**Effect of biaxial strain in the (001) plane on the strain normal to the plane of Hf3Nb2O10 (I4/mmm)**

The question is which biaxial strain in the (001) plane brings the strain normal to the plane of Hf3Nb2O10 (I4/mmm) to -0.485 %, within 0.100 %. It is answered with PET-MAD-S 1.6 in UPET 0.3.1. The data set covers -2.4, -1.2, +1.2 and +2.4 % and no other settings.

First run: at +2.4 %, -0.886 %.

So far the result is too low. We know that a crystal that is stretched in a plane usually gets thinner across it. This points to +1.2 %, which gives -0.458 %.

This matches the target of -0.485 % within the tolerance. The search stops after two runs.

By interpolation between the runs, the value -0.485 % lies at about +1.28 %.